# Identifying a crystal with the target volume per atom among crystals that contain fluorine

To find a volume per atom of 12.06 Å³ within 0.30 Å³ among 12 crystals that contain fluorine, candidates are calculated one at a time with PBE+U in VASP.

The mean atomic mass of each candidate is already known:

| candidate | structure | mean atomic mass (u) |
|---|---|---|
| LiMnCrF6 | P4_2nm | 25.3 |
| Cs2CoF4 | I4/mmm | 57.2 |
| NiHg2F4 | Imma | 76.6 |
| RbScCo2F10 | Pmma | 31.3 |
| Cs2HfFe3F12 | C2/m | 46.7 |
| Tl2CoF5 | Cmcm | 70.3 |
| TiCrO3F2 | Cmcm | 26.6 |
| RbAlNiF6 | Imma | 31.7 |
| Sr2VMn2F12 | P-1 | 33.2 |
| Cs2RbCrF6 | Fm-3m | 51.7 |
| Rb2KCo2F7 | Fmmm | 38.4 |
| Ba3MnO4F | C2/c | 61.1 |

Earlier results for crystals that contain fluorine show that those with a higher mean atomic mass mostly have a larger volume per atom, which guides the choice.

For the first candidate, TiCrO3F2, the volume per atom is 13.94 Å³. This is too high, so a crystal with a lower mean atomic mass follows: LiMnCrF6 (25.3 u), which gives 12.10 Å³. The search therefore ends here, with this crystal as the one sought.